### Matching a given Young's modulus among crystals that contain nitrogen

The Young's modulus of 9 crystals that contain nitrogen is calculated one candidate at a time, with LAK in VASP 6.6.1, until one comes within 10 GPa of 402 GPa.

For each candidate, the formation energy has been determined in earlier calculations:

```
candidate    structure  formation energy (eV/atom)
InN        zinc blende                       −0.18
YScAlN3           P3m1                       −1.59
GaN          rock salt                       −0.17
YGaN2            P-4m2                       −0.98
ScInN2          P4/mmm                       −0.98
HfN          rock salt                       −1.80
ScN          rock salt                       −2.11
TiN          rock salt                       −1.82
GaN        zinc blende                       −0.69
```

For crystals that contain nitrogen, a higher formation energy has in earlier results usually been accompanied by a lower Young's modulus. The next candidate was selected accordingly.

1. For the first candidate, ScInN2, the Young's modulus comes out as 292 GPa.
2. The result lies below the target, so YScAlN3, whose formation energy is lower at −1.59 eV/atom, is calculated next. It yields 302 GPa.
3. The value falls short of the target. The next candidate therefore has a lower formation energy: ScN, at −2.11 eV/atom, which gives 405 GPa.

Its value lies within the tolerance, and it is thus the crystal sought.